# The maximum zone-centre phonon frequency without LO shift of MoSe2 (R3m) as a function of biaxial strain in the (0001) plane: locating the target

The question for MoSe2 (R3m) is at which biaxial strain in the (0001) plane its maximum zone-centre phonon frequency without LO shift reaches 346 cm⁻¹, within 1 cm⁻¹. We are answering it with PBE+D3(BJ) calculations in VASP. Only -1, 0, +1 and +2 % are open to us as settings for the runs.

Starting from +2 %, we get 340 cm⁻¹. A value that is too low from the very end of the range narrows things down to one side. Our next run therefore used +1 %, and it returned 343 cm⁻¹.

A linear estimate from the last two runs points to about 0.0 %. The nearest available setting is 0 %, and it gives 346 cm⁻¹. This meets the target of 346 cm⁻¹ within the tolerance, and the search is finished.